The question considered here is which pressure gives MoSnS4 (Cmmm) a density of 4.666 g/cm³, to within 0.007 g/cm³. It is answered with PBEsol calculations carried out in VASP 6.6.1. The set of settings at which calculations were possible is limited to 0, 1, 2 and 3 GPa.

Calculated at 0 GPa, the value is 4.566 g/cm³. The search has so far produced a value that is too low. As pressure raises the density, the next run is made at 1 GPa, which returns 4.616 g/cm³. Drawing a straight line through the two most recent results suggests about 2.0 GPa. The run is therefore made at 2 GPa, the nearest available setting, and yields 4.664 g/cm³. This value meets the target of 4.666 g/cm³ within the tolerance, so no further runs are required.